Which of 11 crystals of the CsCl type has a Grüneisen parameter of 1.531, to within 0.020? Calculations with LDA in Quantum ESPRESSO 7.5, one candidate at a time, answer this. The table below lists the bulk modulus for each candidate, taken from earlier calculations.

```
candidate  bulk modulus (GPa)
MnSi                      262
LaTl                       60
AlRh                      227
NbMo                      244
YHg                        81
AlNi                      184
FeSi                      274
VW                        279
YMg                        46
AlCo                      210
CaTl                       43
```

Among crystals of the CsCl type, a higher bulk modulus has mostly gone with a larger Grüneisen parameter in earlier results. We use this to choose the next candidate. A first calculation, for YMg, yields a Grüneisen parameter of 1.215. This is below the target, so we move to a crystal with a higher bulk modulus, namely AlNi (184 GPa), which gives 1.969. From a straight line through the last two results, the bulk modulus we want is about 104 GPa. The nearest remaining candidate is YHg (81 GPa), giving 1.735. Too high, then, so we look for a lower bulk modulus and pick LaTl (60 GPa). The result is 1.524. This crystal is the one sought, which ends the search after four runs.